Matching a chosen maximum zone-centre phonon frequency without LO shift within crystals that contain titanium

Runs with PBE in SIESTA 5.4.2 are made on 9 crystals that contain titanium, one candidate at a time, to find one with a maximum zone-centre phonon frequency without LO shift of 374.75 cm⁻¹ to within 10.00 cm⁻¹. For each candidate, the volume per atom from previous calculations is listed below.

| candidate | structure | volume per atom (Å³) |
|---|---|---|
| TiC | zinc blende | 13.26 |
| HfTiN | Cmmm | 14.04 |
| TiTaSi2 | Cmmm | 15.41 |
| TiCo3 | Cu3Au type | 11.63 |
| TiAu2 | I4/mmm | 17.25 |
| TiNiSn | half-Heusler | 17.62 |
| TiO2 | P4_2/mnm | 10.67 |
| Ti4SeS7 | R3m | 20.07 |
| YTiSO2 | P4/mmm | 14.66 |

The choice is steered by earlier results for crystals that contain titanium, in which volume per atom and maximum zone-centre phonon frequency without LO shift mostly move in opposite directions, a larger volume per atom going with a lower maximum zone-centre phonon frequency without LO shift.

The first candidate is TiNiSn, and its maximum zone-centre phonon frequency without LO shift comes out as 226.83 cm⁻¹.

Since that is too low, TiTaSi2 is run next for its smaller volume per atom (15.41 Å³). It gives 373.50 cm⁻¹.

That is the one. Two runs in all.